## Searching among crystals of space group Pm that contain phosphorus for a crystal with a chosen density

Calculations at the PBEsol level in VASP 6.6.1 are used here to find, one by one, which of 14 crystals of space group Pm that contain phosphorus has a density of 5.10 g/cm³, within 0.10 g/cm³.

For all candidates the mean atomic mass is known in advance, as the table shows.

```
candidate,mean atomic mass (u)
B8PN7,13.47
Al4AsPN2,30.23
AlGa2In3P6,58.06
Cd2GeSnAsP3,73.00
AlGa5P6,46.79
AlGaIn2As2P2,67.27
Al3Ga3Sb2As2P2,62.12
Ga5InAs3P3,65.09
AlGa2InAs3P,67.12
Ga7BP8,46.67
Ga5InSbAs2P3,69.00
AlGaIn2P4,56.28
In4BiSbP2,106.50
MnFe3Co4P4,48.51
```

Earlier results for crystals of space group Pm that contain phosphorus show that those with a higher mean atomic mass mostly have a higher density. This guides the choice among the candidates.

1. Starting with AlGa2In3P6, the calculation gives 4.26 g/cm³.
2. The value lies below the target. A candidate with a higher mean atomic mass is needed. Cd2GeSnAsP3, at 73.00 u, gives 4.93 g/cm³.
3. Too low. Next is In4BiSbP2, whose mean atomic mass of 106.50 u is higher, with a result of 5.80 g/cm³.

With three runs completed, the search comes to an end without finding the wanted crystal. Both the results and the rule behind the search point to a mean atomic mass between 73.00 u and 106.50 u. Among the candidates not yet computed, none has a value in that interval. The best result remains Cd2GeSnAsP3's, with 4.93 g/cm³.